Calculations with PBE in VASP are used to search 8 films with (11-20) faces for one with an ionisation energy of 4.165 eV, within 0.040 eV. Only one candidate is calculated at a time.

Earlier calculations give the band gap of the candidates, which is tabulated below.

| candidate | crystal structure | film | band gap (eV) |
|---|---|---|---|
| ZnAlInS4(11-20) | R3m | 7.9 Å | 1.468 |
| Cd2HgSeS2(11-20) | P3m1 | 6.4 Å | 1.313 |
| LiNbS3(11-20) | R3c | 6.3 Å | 1.155 |
| CaAl2InAs(11-20) | P3m1 | 4.4 Å | 0.565 |
| Mg4CdS5(11-20) | R3m | 8.1 Å | 2.690 |
| LiGaAsI(11-20) | R3m | 6.2 Å | 0.910 |
| AlInP2(11-20) | R3m | 8.1 Å | 1.518 |
| Ag2BrCl(11-20) | R-3m | 8.1 Å | 1.151 |

For films with (11-20) faces, earlier results indicate that the ionisation energy is mostly higher where the band gap is larger. This trend is used in choosing the next candidate.

The first candidate chosen is LiNbS3(11-20). Its ionisation energy is calculated as 6.112 eV. A value above the target calls for a crystal with a smaller band gap. The choice falls on CaAl2InAs(11-20) (0.565 eV), which yields 4.145 eV. This crystal is therefore the one sought, and the search is ended.